# Screening crystals that contain lanthanum for a required formation energy

The task is to find which of 11 crystals that contain lanthanum has a formation energy of -3.1273 eV/atom, within 0.1000 eV/atom. The formation energy is computed with r2SCAN in the unnamed plane-wave code, one candidate at a time.

Earlier calculations give the following values of volume per atom for the candidates:

```
candidate   structure  volume per atom (Å³)
LaNbS4           C2/c                 23.63
KLaTi2O6       P4/mmm                 11.92
La2Y2Al2O9       P3m1                 13.05
CaLaMg4         F-43m                 28.29
La2GaNi8Cu      P-6m2                 14.44
Ba2LaRuO6         R-3                 15.69
LaCdGe         P6_3mc                 25.79
SrLaPd4Ge4       Pmmn                 19.70
La4InGe4Sn       P4/m                 26.56
LaYV2O8           I-4                 12.62
LaLu2BiO6       P-3m1                 15.94
```

Among crystals that contain lanthanum, a larger volume per atom has mostly gone with a higher formation energy in earlier results, and this guides which candidate to try next.

First up is LaNbS4, with a calculated formation energy of -1.6367 eV/atom.

That is above the target, so the next candidate should have a smaller volume per atom: LaLu2BiO6, whose volume per atom is 15.94 Å³. It gives -3.0940 eV/atom.

That result is within the tolerance, so this crystal is the one sought.